The task was to find a crystal with a density of 9.714 g/cm³, within 0.300 g/cm³, among 15 crystals that contain nickel. Calculations used PBE in CP2K 2026.2, one crystal after another. We already had the mean atomic mass of all candidates. Here it is.

| candidate | structure | mean atomic mass (u) |
|---|---|---|
| NiO | R-3m | 37 |
| TiCo3Ni3W | Pmm2 | 73 |
| Al9NiAgIr | P4mm | 50 |
| Ba2NiWO6 | Fm-3m | 61 |
| Al4NiIr2Ru | Pmmm | 82 |
| Ni3Pd | Cu3Au type | 71 |
| NiAs2 | Pnnm | 70 |
| Ni2PtIrSi4 | Pm | 77 |
| Al5Ni | R-3c | 32 |
| Ni3Ir | Cu3Au type | 92 |
| Ti3NbAl6Ni2 | P2/m | 43 |
| NiPd3Pt2Si3 | Amm2 | 95 |
| AlCdNi6C2 | P4/mmm | 52 |
| AlCd3Ni3As | Pmm2 | 77 |
| CoNiPd2Ge4 | Pm | 78 |

Earlier results for crystals that contain nickel showed a pattern. Those with a higher mean atomic mass mostly had a higher density. This guided the choice. Ni3Ir was calculated first. The density was 12.872 g/cm³. That was too high. So a crystal with a lower mean atomic mass came next: Ni3Pd, with 71 u. It gave 9.570 g/cm³. This crystal met the target of 9.714 g/cm³. The search ended.